For LaInO3 (Pnma), I want to know at which biaxial strain in the (001) plane the mean nearest-neighbour distance equals 2.207 Å to within 0.001 Å. I run UPET 0.3.1 with PET-OMAD-S at a series of settings to find out. I can only run calculations at the following settings: -1.2, 0, +1.2 and +2.4 %.

My first calculation was at 0 %. The result is 2.216 Å.

The value so far was too high. Since stretching a crystal usually moves its atoms apart, I moved to -1.2 %, on the side this points to, and obtained 2.207 Å.

This is within the tolerance, so I stopped the search after two runs.